Target: a minimum direct gap of 0.40 eV, within 0.06 eV. Candidates: 11 crystals of two elements. Method: rSCAN in GPAW 26.7.0, one candidate per run. The structures come from an earlier relaxation with PBE+D3(BJ).

Below, each candidate appears with its known mean atomic mass.

```
candidate  structure  mean atomic mass (u)
InSe           P-6m2                  96.9
CuI             P3m1                  95.2
InS              R3m                  73.4
SnSe2      CdI2 type                  92.2
InTe             R3m                 121.2
HfSe2      CdI2 type                 112.1
WSe2        P6_3/mmc                 113.9
WS2              R3m                  82.7
MoS2        P6_3/mmc                  53.4
MoSe2       P6_3/mmc                  84.6
Bi2Se3          R-3m                 131.0
```

The choice follows a trend from earlier results for crystals of two elements: where the mean atomic mass is higher, the minimum direct gap is mostly smaller. We start with MoSe2. It gives 1.53 eV. Too high, so a crystal with a higher mean atomic mass is tried: Bi2Se3, at 131.0 u, which gives 0.36 eV. This crystal is the one sought, and the search stops.